Choice of biaxial strain in the (001) plane for a target maximum zone-centre phonon frequency without LO shift in TiSi2C3 (I-4m2)

The question is which biaxial strain in the (001) plane gives TiSi2C3 (I-4m2) a maximum zone-centre phonon frequency without LO shift of 781.0 cm⁻¹, allowing a deviation of 3.0 cm⁻¹. I answer it with the unnamed code, at the PBE level. The available settings are limited to -2, -1, 0, +1 and +2 %. No other settings can be run.

I start at 0 % and obtain 809.0 cm⁻¹.

That is too high, and one run does not show which way to go, so I make a second run at +1 %. It gives 795.4 cm⁻¹.

Drawing a straight line through the two latest results, I expect the target at roughly +2.1 %. The nearest setting I can use is +2 %. It gives 781.7 cm⁻¹.

The result falls inside the tolerance, and I stop the search at this point.